## Selecting from crystals that contain zirconium by effective electron mass

Among 12 crystals that contain zirconium, which reaches an effective electron mass of 0.326 mₑ to within 0.060 mₑ? Calculations with VASP 6.6.1 at the SCAN level, one crystal at a time, decide it. Prior to these runs, each structure was relaxed with r2SCAN.

Earlier calculations give the band gap of each candidate:

| candidate | structure | band gap (eV) |
|---|---|---|
| ZrSi2GeO8 | P3m1 | 4.7 |
| ZrSiO4 | Pmma | 4.6 |
| ZrSi4Sn3S2O14 | Pm | 1.8 |
| Ba4ZrTiSn2O12 | I4/mmm | 2.7 |
| Sr3ZrHf2O9 | P4/mmm | 4.0 |
| ZrO2 | C2/m | 4.9 |
| ZrHfSi2O8 | Amm2 | 3.5 |
| ZrHfO4 | Pc | 4.4 |
| Zr2SnPb3O9 | Cm | 3.4 |
| Zr3Si4SnS2O14 | Pm | 2.2 |
| ZrHf3O8 | Amm2 | 4.9 |
| ZrSiGe2O6 | Amm2 | 2.9 |

Following earlier results for crystals that contain zirconium, in which a larger band gap mostly came with a larger effective electron mass, the choice is made accordingly.

We start with ZrHfSi2O8, which gives 0.406 mₑ. Too high. Next is Zr2SnPb3O9, with the smaller band gap of 3.4 eV, giving 0.371 mₑ. The result is within tolerance, so this is the crystal sought, and the search ends after two runs.